From a set of 17 point defects in crystals that contain selenium, a crystal with a change in volume per atom of 0.997 %, allowing a deviation of 0.100 %, is to be found. Each candidate is calculated individually in GPAW at the PBE+D3(BJ) level. Values of distance to the site's neighbours from earlier calculations are given for each candidate in the following table.

| candidate | crystal structure | defect | mean distance to neighbours (Å) |
|---|---|---|---|
| Al4SeS3 | P3m1 | Cd-doped, cell of 32 atoms | 2.538 |
| Ga3InTeSe3 | P3m1 | 8.33% Bi | 2.693 |
| GaIn3Se4 | P3m1 | 6.25% Sb, −2% biaxial strain in the (0001) plane | 2.841 |
| GeSeS | P3m1 | P-doped, cell of 27 atoms | 2.449 |
| NbVSe4 | P-6m2 | Ge-doped, cell of 24 atoms | 2.654 |
| Ga3InSe4 | P3m1 | Fe-doped, cell of 32 atoms | 2.391 |
| GaSe | P-6m2 | Si-doped, +1% biaxial strain in the (0001) plane, cell of 32 atoms | 2.401 |
| Mo2Se3S | P3m1 | Nb-doped, cell of 24 atoms | 2.552 |
| Mo4TeSe5S2 | P3m1 | 20% Cl | 2.579 |
| GaTlTeSe | P-6m2 | Ge-doped, cell of 32 atoms | 2.659 |
| GaInSe2 | P-3m1 | 12.5% Pb, −1.2% biaxial strain in the (0001) plane | 2.771 |
| TaMoSe4 | P-6m2 | Te-doped, cell of 24 atoms | 2.764 |
| GaIn3TeSe3 | P3m1 | Al-doped, cell of 32 atoms | 2.541 |
| In4Se3S | P3m1 | 16.7% Bi | 2.995 |
| Ga4TeSe2S | P3m1 | Sn-doped, cell of 32 atoms | 2.758 |
| BiSeI | Pnma | 25% As | 2.807 |
| ZrHfSeS3 | P3m1 | Br-doped, cell of 24 atoms | 2.778 |

Earlier results for point defects in crystals that contain selenium show that those with a larger distance to the site's neighbours mostly have a larger change in volume per atom. This is used to guide the choice of candidates. For P-doped GeSeS, the first candidate, the calculated change in volume per atom is -0.810 %. The last result falls short of the target. A candidate with a larger distance to the site's neighbours is therefore calculated: GaInSe2 with 12.5% Pb (2.771 Å), which yields 0.878 %. From the last two results, a linear estimate points to a distance to the site's neighbours of roughly 2.794 Å. Among those left, BiSeI with 25% As is closest with 2.807 Å. It returns -0.109 %. The result for BiSeI with 25% As moved away from the target, contrary to the rule of thumb, which shows that the distance to the site's neighbours is not the only factor. The search is continued. A larger distance to the site's neighbours is sought in the next candidate because the last result lies below the target. This leads to In4Se3S with 16.7% Bi, with 2.995 Å, which gives 1.584 %. This result is above the target, so a crystal with a smaller distance to the site's neighbours is taken next: GaIn3Se4 with 6.25% Sb, whose distance to the site's neighbours is 2.841 Å. It gives 1.049 %. With this result inside the tolerance, the crystal is identified as the one sought, after five runs.